### PtSn (NiAs type): c-axis product of resistivity and mean free path as a function of biaxial strain in the (0001) plane

The question addressed was at what biaxial strain in the (0001) plane the c-axis product of resistivity and mean free path of PtSn (NiAs type) would be 16.11 ×10⁻¹⁶ Ω m², with a tolerance of 0.05 ×10⁻¹⁶ Ω m². It was answered by a series of PBEsol calculations in the unnamed plane-wave code. The calculations were restricted to -3.6, -2.4, -1.2 and 0 %, and no other settings were available.

The first run, at -2.4 %, gave 15.72 ×10⁻¹⁶ Ω m².

The result fell short of the target. With only one run, the direction of change was not yet known, so a further run was made at 0 %, which gave 16.11 ×10⁻¹⁶ Ω m². This value satisfied the tolerance set for the target, and the search finished after two runs in total.